At which pressure does the lattice parameter b of Ba2ZrTiSe6 (Pmm2) come to 10.10 Å, within a tolerance of 0.01 Å? This is established through calculations with PBE using Quantum ESPRESSO. For this purpose, computations are limited to the values 0, 1.5, 3 and 6 GPa.

The first run, at 0 GPa, gives 10.24 Å.

It is known that pressure usually shortens the lattice parameters. As the value at this stage is too high, the search proceeds to 1.5 GPa, which gives 10.17 Å.

According to a linear estimate from the last two runs, the target lies at about 3.0 GPa. The calculation is carried out at 3 GPa, the nearest available setting, and produces 10.10 Å.

This value lies within the tolerance, and the search concludes.